For ReMo3S8 (Imm2), the in-plane stress should reach 1.93 GPa, give or take 0.40 GPa. The setting varied is the biaxial strain in the (010) plane, and each run uses rev-vdW-DF2 in VASP. Runs are available only at the following settings: -2, -1, +1 and +2 %.

Starting at +2 %, the calculation gives 3.89 GPa.

So far the result is too high. It is known that more stretching needs more tensile stress, which points the search toward −1 %. That run gives −2.29 GPa.

From a straight line through the two latest results, the target should be reached at roughly +1.0 %. At +1 %, the nearest setting available, the result is 2.08 GPa.

This result is close enough to the target of 1.93 GPa, and the search stops after three runs.